## Screening crystals that contain gallium by band gap

To find which of 16 crystals that contain gallium comes within 0.20 eV of a band gap of 1.97 eV, I ran HSE06 in VASP for one candidate at a time. Before these calculations, the structures were relaxed with PBE, a different method. The mean atomic mass of each candidate is already known and is listed below.

```json
[
  {"candidate": "Al2GaP2N", "structure": "I-4m2", "mean atomic mass (u)": 33.3},
  {"candidate": "AlGa6InSb8", "structure": "F-43m", "mean atomic mass (u)": 95.9},
  {"candidate": "Al3Ga2Sb5", "structure": "I-4m2", "mean atomic mass (u)": 82.9},
  {"candidate": "Sc2GaInO6", "structure": "P-3m1", "mean atomic mass (u)": 37.0},
  {"candidate": "Ga2In2AsP3", "structure": "R3m", "mean atomic mass (u)": 67.1},
  {"candidate": "Y4AlGa3N8", "structure": "Pm", "mean atomic mass (u)": 44.0},
  {"candidate": "GaP", "structure": "I-4m2", "mean atomic mass (u)": 50.3},
  {"candidate": "AlGaInSb2As", "structure": "Cm", "mean atomic mass (u)": 88.3},
  {"candidate": "Sc3Ga3WO12", "structure": "R3", "mean atomic mass (u)": 37.9},
  {"candidate": "GaInSbN", "structure": "Pmm2", "mean atomic mass (u)": 80.1},
  {"candidate": "AlGaIn2O4", "structure": "P-3m1", "mean atomic mass (u)": 48.8},
  {"candidate": "Al3Ga2Sb2As2P", "structure": "Cm", "mean atomic mass (u)": 64.5},
  {"candidate": "Ga2In6Te7S", "structure": "Amm2", "mean atomic mass (u)": 109.6},
  {"candidate": "LaGa3B4O12", "structure": "R32", "mean atomic mass (u)": 29.2},
  {"candidate": "GaAl3N4", "structure": "Pm", "mean atomic mass (u)": 25.8},
  {"candidate": "Ga3SbP2", "structure": "P3m1", "mean atomic mass (u)": 65.5}
]
```

Among crystals that contain gallium, a higher mean atomic mass has mostly gone with a smaller band gap in earlier results. That guided the choice here. For Sc3Ga3WO12, the first candidate, the result is 4.63 eV. Too high. I moved to a higher mean atomic mass with Ga3SbP2 (65.5 u), which gives 0.30 eV. The last two results give a linear estimate of about 54.9 u for the mean atomic mass. Among the remaining candidates, GaP is nearest at 50.3 u. It gives 0.00 eV. Against the rule of thumb, GaP moved the value away from the target. The mean atomic mass evidently does not decide alone. I continued from there. Since the value is too low, the next choice is Y4AlGa3N8, whose mean atomic mass is lower at 44.0 u. The result is 2.11 eV. This crystal is the one being sought, so the search ends after four runs.